# Finding the biaxial strain in the (100) plane that gives HfTa3C4 (C2/m) a chosen density

At which biaxial strain in the (100) plane does the density of HfTa3C4 (C2/m) come to 14.161 g/cm³, within 0.040 g/cm³? This is answered with PET-OMat-S in UPET. The available runs are limited to -2, -1, 0, +1 and +2 %.

The first setting is 0 %. It gives 13.881 g/cm³. The next run uses -1 % and gives 14.053 g/cm³. This choice follows from the last result, which was too low, and from the fact that stretching a crystal usually lowers its density. By a linear estimate from the last two runs, the target lies at about -1.6 %. The next run is at -2 %, the closest setting. It gives 14.236 g/cm³. No setting meets the target of 14.161 g/cm³. It lies between the results for -2 % and -1 %, which are neighbours. Both miss the tolerance. The nearest result is 14.236 g/cm³, from -2 %. Linear interpolation puts the target at about -1.6 %.